The aim is to find the pressure that brings the density of CO2 (P6_222) to 3.090 g/cm³, to within 0.007 g/cm³. Each run is a calculation with LDA in CP2K. Calculations are available only at 0, 3, 6, 9 and 12 GPa.

The calculation at 3 GPa, the first in the series, gives 3.108 g/cm³.
The value found up to this point is too high. Pressure raises the density, so the search moves to 0 GPa, where the result is 3.074 g/cm³.
The search ends without a match. Between 0 GPa and 3 GPa, two adjacent settings, the result crosses the target of 3.090 g/cm³, although neither comes within the tolerance. Of the two, 0 GPa comes closest with 3.074 g/cm³. Interpolating linearly gives a setting of about 1.4 GPa.